# Volume per atom of Cs2NaBiF6 (Fm-3m) as a function of pressure

At which pressure does Cs2NaBiF6 (Fm-3m) reach a volume per atom of 18.65 Å³, within 0.07 Å³? Runs with PBEsol in the unnamed code answer this. Runs are possible only at -2, -1, 0, 0.3, 0.7, 1.5, 3, 5, 7.5 and 10 GPa.

Starting at 5 GPa: 17.20 Å³. Current result: too low. Because pressure lowers the volume per atom, 0.3 GPa is the setting to try next. The run gives 19.01 Å³.

Straight-line estimate: 1.23 GPa. Next run at 1.5 GPa, the nearest available, returns 18.43 Å³. A straight line through the last two runs reaches the target near 1.04 GPa. Nearest available setting 0.7 GPa gives 18.80 Å³. Result of the search: no setting fits. The neighbours 0.7 GPa and 1.5 GPa bracket 18.65 Å³, but both lie outside the tolerance. Closest is 0.7 GPa with 18.80 Å³. A straight line through both results crosses 18.65 Å³ at roughly 1.02 GPa.